# Band gap search among crystals that contain phosphorus

Goal: a band gap of 4.2 eV, within 0.1 eV, among 13 crystals that contain phosphorus. Method optPBE-vdW, program VASP 6.6.1, one crystal per run.

Candidates with their mean nearest-neighbour distance, as calculated before:

\begin{tabular}{lr}
\hline
candidate & mean nearest-neighbour distance (Å) \\
\hline
SiBPN4 (R3) & 1.50 \\
Cs2Ca2AsP (P4mm) & 3.20 \\
BP (zinc blende) & 1.98 \\
ZnAlPSe (R3m) & 2.40 \\
Cs4Ca4SbAs2P (I4mm) & 3.24 \\
ZnInPTe (R3m) & 2.51 \\
Al3SbAsP (Cm) & 2.46 \\
Al5InP6 (C222) & 2.40 \\
B3SbAsP (Cm) & 2.05 \\
La2PN (P4/nmm) & 2.54 \\
Ga3SbAsP (Cm) & 2.47 \\
In3SbAsP (Cm) & 2.66 \\
Zn2GaPN4 (I-4) & 1.81 \\
\hline
\end{tabular}

Previous results for crystals that contain phosphorus: larger mean nearest-neighbour distance, mostly smaller band gap. Used to order the candidates. Run 1, ZnInPTe: band gap 0.2 eV. To bring the result up, SiBPN4 is calculated next, with a smaller mean nearest-neighbour distance of 1.50 Å. It gives 4.2 eV. Accepted as the crystal looked for. Total: two runs.